At what biaxial strain in the (0001) plane does RbKAl2Ge2O8 (P3) have a band gap of 3.551 eV, within 0.010 eV? This is determined by calculation, using PBE in CP2K. Calculations can only be run at the following settings: 0, +1, +2 and +3 %.

The first run, at 0 %, gives 3.626 eV. Because the first setting was at the edge of the range and its value was too high, the remaining settings all lie in one direction. +1 % follows and returns 3.556 eV. This meets the target of 3.551 eV within tolerance. The search is complete after two runs.